# Tuning the minimum direct gap of BP (zinc blende) by strain along [001] under uniaxial stress

This entry determines the strain along [001] under uniaxial stress at which the minimum direct gap of BP (zinc blende) reaches 3.399 eV, within 0.020 eV, using TASK calculations in VASP. The geometries used here come from an earlier relaxation with HSE06. Runs exist for -2.4, -1.6, -0.8 and 0 % only.

Starting at 0 % yields 3.602 eV. Too high a value at the very first setting, which lies at one end of the range, leaves settings on one side only. Of these, -1.6 % is tried next and gives 3.396 eV. With that, the result lies within the tolerance, and the search stops after two runs. An exact value of 3.399 eV corresponds, by interpolation, to about -1.577 %.